### Finding the biaxial strain in the (0001) plane that gives Cs2In2Br3F3 (R3m) a chosen band gap

Here we search for the biaxial strain in the (0001) plane that gives Cs2In2Br3F3 (R3m) a band gap of 2.39 eV, to within 0.01 eV. The calculations are done with PBE, using CP2K. These calculations did not relax the structures themselves. The structures had already been relaxed with LDA. Before we look for an answer, keep in mind that calculations can only be run at a fixed set of settings, namely 0, +1.2, +2.4 and +3.6 %.

Our first calculation is at +2.4 %, and the result is 2.48 eV.

This is too high. From one run alone we cannot tell which way to move, so a second run is made at 0 %. It gives 2.39 eV.

We have reached 2.39 eV within the tolerance, and the search ends here.